## Finding a crystal with a given Debye temperature among crystals of space group I4/mmm

Among 11 crystals of space group I4/mmm, we looked for a crystal whose Debye temperature came to 497 K, to within 10 K, running MACE-MPA-0 in MACE 0.3.16 for one candidate at a time. Earlier calculations had already given us the volume per atom of all the candidates. They are listed here.

| candidate | volume per atom (Å³) |
|---|---|
| GaPb2 | 27.64 |
| Fe5Ni4 | 11.55 |
| MoSn2 | 19.56 |
| Ba2HfTe4 | 38.59 |
| CoNiPt2 | 13.49 |
| Sc2FeGe2Sn4 | 21.71 |
| Ni3PtSi4Ge4 | 15.56 |
| Ba3Zr2Te7 | 37.46 |
| Zr2Hf3O10 | 11.11 |
| ZnCd4O5 | 12.99 |
| Na2PtH4 | 13.45 |

For crystals of space group I4/mmm, earlier results suggested that when the volume per atom was larger, the Debye temperature was mostly lower. That steered the choice.

1. Our first calculation was for Sc2FeGe2Sn4 and gave a Debye temperature of 128 K.
2. With the result below the target, we chose Zr2Hf3O10, which had a smaller volume per atom at 11.11 Å³, and got 496 K.

That matched 497 K, which made this the crystal we had been after.